The question is which of 12 crystals that contain aluminium has a formation energy of -1.70 eV/atom, within 0.05 eV/atom. The formation energy is calculated for one candidate at a time, with PBEsol in VASP 6.6.1.

The mean nearest-neighbour distance of every candidate is known from earlier calculations. It is shown below.

```
candidate   structure  mean nearest-neighbour distance (Å)
Al2RhRu       Heusler                                 2.57
Al5As3P2           Cm                                 2.41
AlCuO2            R3m                                 1.82
Al3CoNiRh        P3m1                                 2.48
AlRuBi2O6      P4/mmm                                 2.05
Al3CuP2Se2      P-4m2                                 2.37
AlIn2PN2           Cm                                 2.08
ScAlAs2         P-4m2                                 2.51
Al2Cu            Immm                                 2.67
AlGa4P5         I-4m2                                 2.36
TaNb2Al2W3         C2                                 2.59
YScAl4N6           Pm                                 2.09
```

Earlier results for crystals that contain aluminium help here. In them, mean nearest-neighbour distance and formation energy mostly increase together. The choice of candidate follows from this.

Al3CuP2Se2 is the first candidate. It gives a formation energy of -0.58 eV/atom.

The value lies above the target. So the next candidate should have a smaller mean nearest-neighbour distance. We take AlCuO2, whose mean nearest-neighbour distance is 1.82 Å. The result is -1.70 eV/atom.

This crystal meets the target within the tolerance. No further candidates are needed.